The task is to find which of 8 crystals that contain aluminium has a band gap of 2.630 eV, within 0.030 eV. The band gap is calculated for one candidate at a time with revPBE in GPAW.

As a guide, the mean atomic mass of each candidate is tabulated below.

```
candidate  structure  mean atomic mass (u)
AlNi          P4/mmm                 42.84
TaAl2       fluorite                 78.30
InAlN2           R3m                 42.45
Al2InAs3        P3m1                 65.59
AlBiAsP         Pmm2                 85.46
InAlN2          P3m1                 42.45
AlFe2Mo      Heusler                 58.66
MgAl2S4       spinel                 29.50
```

For crystals that contain aluminium, previous results indicate that the band gap is mostly smaller when the mean atomic mass is higher. This is used to order the candidates.

First, AlNi was calculated, giving 0.000 eV.

The result falls short of the target. The next candidate is therefore InAlN2 (R3m), whose mean atomic mass is lower at 42.45 u. Its result was 0.727 eV.

The value lies below the target. The next calculation was for MgAl2S4, which has a lower mean atomic mass (29.50 u), and the result was 2.629 eV.

The result matches the target of 2.630 eV, so this is the crystal that was looked for. The search took three runs.